**Screening gallium-doped crystals for a prescribed substitution energy**

Among 11 gallium-doped crystals, we look for one with a substitution energy of 4.26 eV within 0.10 eV. The substitution energy is calculated for one candidate at a time with PBEsol in the unnamed code.

We list the change in volume per atom of the candidates in the table below. The values are taken from earlier calculations.

```
candidate   crystal structure                      defect  change in volume (%)
ZrTiSi2                Pmn2_1  Ga-doped, cell of 32 atoms                   0.6
AlAgO2                   R-3m  Ga-doped, cell of 28 atoms                   1.2
Cd2AsBr                  P3m1  Ga-doped, cell of 36 atoms                   0.1
VB2                    P6/mmm  Ga-doped, cell of 24 atoms                   5.8
Zn2CdHgS4                P3m1  Ga-doped, cell of 32 atoms                   1.3
ScAgGe                  P-62m  Ga-doped, cell of 54 atoms                   0.0
Ni3IrSi3Ge                 Pm  Ga-doped, cell of 32 atoms                   0.5
ZrHfTi2Si4                P-1  Ga-doped, cell of 32 atoms                   0.5
KHgAs                P6_3/mmc  Ga-doped, cell of 24 atoms                  -0.5
NiMoO4                   P2/c  Ga-doped, cell of 24 atoms                   0.4
AuSn2                    Pbca  Ga-doped, cell of 24 atoms                  -1.3
```

The choice of candidates is guided by earlier results for gallium-doped crystals. In these, the substitution energy is mostly higher when the change in volume per atom is larger.

Candidate 1 is Ga-doped NiMoO4. Its substitution energy is -2.46 eV. This result is too low, so the next candidate should have a larger change in volume per atom. It is Ga-doped VB2, with a change in volume per atom of 5.8 %, and gives 4.24 eV. The crystal therefore meets the target. No further candidates were examined.